**Tuning the volume per atom of TaW3Si8 (C2/m) by strain along [100] under uniaxial stress**

To find the strain along [100] under uniaxial stress that brings the volume per atom of TaW3Si8 (C2/m) to 13.840 Å³ (within 0.010 Å³), a series of PET-MAD-S 1.6 calculations was run in UPET. Runs are available only at 0, +1, +2 and +3 %.

Run 1 was made at +2 % and gave 13.745 Å³. So far the value is too low, and stretching a crystal usually gives it more volume. On that basis +3 % is next. Outcome: 13.841 Å³. Since this is within tolerance, the search ends after two runs.